## MgSnO2 (P4mm): choosing the pressure to obtain a given change in volume per atom

We seek the pressure at which MgSnO2 (P4mm) attains a change in volume per atom of -12.18 %, within 0.50 %, using PBE+D3(BJ) calculations in ABINIT 10.8.3. Calculations are, however, available only at 2, 4, 6 and 8 GPa, so the answer must be drawn from these settings alone.

Starting at 2 GPa, one obtains -7.61 %. 6 GPa is taken next, because the first run, made at the outermost setting, returned a value that was too high and so left only one direction open. The value at 6 GPa is -15.75 %.

A straight line through the last two runs reaches the target at about 4.2 GPa. The nearest available setting is 4 GPa, which gives -12.29 %. With the target met to within the tolerance, nothing further is required.